The task: find the biaxial strain in the (111) plane at which LiZnN (half-Heusler) has a volume per atom of 9.74 Å³, give or take 0.03 Å³. Each trial is a PBEsol calculation run in VASP. For this exercise, a calculation can be done at -1.5, 0, +1.5 and +3 %, but not in between or beyond these values.

We start at 0 %. The result is 9.56 Å³. The value so far is too low. Since stretching a crystal usually gives it more volume, the next setting should be +1.5 %. It gives 9.76 Å³. That is within the tolerance of the target, so no further runs are needed. If we interpolate between the runs, the value 9.74 Å³ itself lies at about +1.35 %.